**Screening crystals of space group Pmmm for a chosen minimum direct gap**

Let us find, among 10 crystals of space group Pmmm, one whose minimum direct gap is 1.938 eV within 0.080 eV. We calculate the candidates one by one with PBE in CP2K. Before these calculations, the crystal structures had been relaxed with r2SCAN.

For every candidate the mean atomic mass is already known. Here it is:

| candidate | mean atomic mass (u) |
|---|---|
| BaSrHfSnO6 | 61.8 |
| ZrHfSi2O8 | 37.8 |
| SrHfSnPbO6 | 68.8 |
| HfTiO4 | 48.4 |
| SiGeSn2O8 | 38.8 |
| HfSiSn2O8 | 47.7 |
| Sr4ZrTi3O12 | 38.9 |
| HfTiSi2O8 | 34.2 |
| HfSi2GeO8 | 36.3 |
| Zr3GeO8 | 39.5 |

Earlier results for crystals of space group Pmmm show that those with a higher mean atomic mass mostly have a larger minimum direct gap. We use this to guide the choice. Starting with SrHfSnPbO6, we get 3.313 eV. That's above the target. Next is HfTiO4, whose mean atomic mass is lower at 48.4 u, and it gives 1.871 eV. That matches the target of 1.938 eV, so the search ends with this crystal.